### Finding a wanted minimum direct gap within crystals that contain germanium

Which of 9 crystals that contain germanium has a minimum direct gap of 0.345 eV, within 0.030 eV? To answer this, PBEsol calculations in VASP 6.6.1 were run for one candidate at a time. Structure relaxation had been done earlier with rVV10.

Known values of the mean atomic mass for the candidates were as follows.

```
candidate          mean atomic mass (u)
Y2Ge2Te5 (P-3m1)                 106.79
GeBi3SbTe7 (P3m1)                142.88
Ge2Sb2Te5 (P-3m1)                114.09
Sc2Ge2O5 (P-3m1)                  35.02
Ge2SeS (P2_1/m)                   64.07
Sc2Ge2Te5 (P-3m1)                 97.02
Y2Ge2O5 (P-3m1)                   44.79
Lu2Ge2O5 (P-3m1)                  63.91
InGeBi3Te7 (P3m1)                142.30
```

For crystals that contain germanium, earlier results indicated that the minimum direct gap was mostly smaller when the mean atomic mass was higher. Candidates were picked on that basis.

Candidate 1, Lu2Ge2O5, gave a minimum direct gap of 0.842 eV.

Since the value exceeded the target, InGeBi3Te7 was chosen for its higher mean atomic mass of 142.30 u. Its result was 0.498 eV.

The result lay above the target. The next candidate, GeBi3SbTe7, had a higher mean atomic mass (142.88 u) and gave 0.326 eV.

It matched 0.345 eV within the tolerance, which identified it as the crystal looked for. The search took three runs.